# Search over biaxial strain in the (010) plane for a target strain normal to the plane in Ba2TaBiO6 (C2/m)

This entry tracks a search over biaxial strain in the (010) plane for Ba2TaBiO6 (C2/m). The target is a strain normal to the plane of -2.5 % within 0.2 %, and each run uses HSE06 in VASP. Of all possible settings, only -3, -1.5, +1.5 and +3 % can be used in a run.

At -1.5 %, the first calculation returns 1.3 %.

Because a crystal that is stretched in a plane usually gets thinner across it, a value that is too high means stepping toward +3 %. Result: -2.4 %. Close enough to -2.5 %. Done after two runs.